### Screening crystals of space group I-42m that contain tellurium for a crystal with a given formation energy

Using PBE in GPAW 26.7.0, we calculate the formation energy of 13 crystals of space group I-42m that contain tellurium one by one until a value of −0.234 eV/atom, within 0.020 eV/atom, turns up. The table below lists the volume per atom for each candidate, taken from earlier calculations.

<table>
<tr><th>candidate</th><th>volume per atom (Å³)</th></tr>
<tr><td>Li3BiTe4</td><td>33.49</td></tr>
<tr><td>Mn2InAgTe4</td><td>32.44</td></tr>
<tr><td>Au2HgSiTe4</td><td>31.89</td></tr>
<tr><td>Li3SbTe4</td><td>32.80</td></tr>
<tr><td>Li3AsTe4</td><td>31.07</td></tr>
<tr><td>ZnCdHg2Te4</td><td>34.52</td></tr>
<tr><td>CdCu2SnTe4</td><td>31.00</td></tr>
<tr><td>Ga3InTe4</td><td>29.66</td></tr>
<tr><td>Cu2HgSiTe4</td><td>28.82</td></tr>
<tr><td>LiMn2InTe4</td><td>32.11</td></tr>
<tr><td>Rb3NbTe4</td><td>57.34</td></tr>
<tr><td>Mn2InCuTe4</td><td>30.66</td></tr>
<tr><td>Li3PTe4</td><td>30.08</td></tr>
</table>

Among crystals of space group I-42m that contain tellurium, a larger volume per atom has mostly gone with a lower formation energy in earlier results, and this guides which candidate we try.

First up is Li3SbTe4, which gives −0.522 eV/atom.

The result is below the target, which points to a crystal with a smaller volume per atom. For Cu2HgSiTe4, with a volume per atom of 28.82 Å³, the value obtained is −0.127 eV/atom.

Following a straight line through the last two points, we look for a volume per atom near 29.90 Å³. That leads to Li3PTe4 (30.08 Å³), with a result of −0.476 eV/atom.

Because the result is too low, Ga3InTe4 is calculated next. Its volume per atom of 29.66 Å³ is smaller, and it yields −0.230 eV/atom.

The result is close enough to −0.234 eV/atom, so we have found the crystal we were after.